Task: find the strain along [100] under uniaxial stress at which the density of Si2GeN4 (Pm) reaches 3.937 g/cm³, within 0.005 g/cm³. Each trial is a SevenNet-0+D3(BJ) calculation in SevenNet 0.13.0. Runs can only be set up at the following settings: -3, -1.5, 0, +1.5 and +3 %.

A first calculation at 0 % yields 3.963 g/cm³. So far the result is too high, and it is known that stretching a crystal usually lowers its density. The search therefore continues with +1.5 % and obtains 3.939 g/cm³. So the answer is +1.5 %, where the value is 3.939 g/cm³. It took two runs to reach 3.937 g/cm³.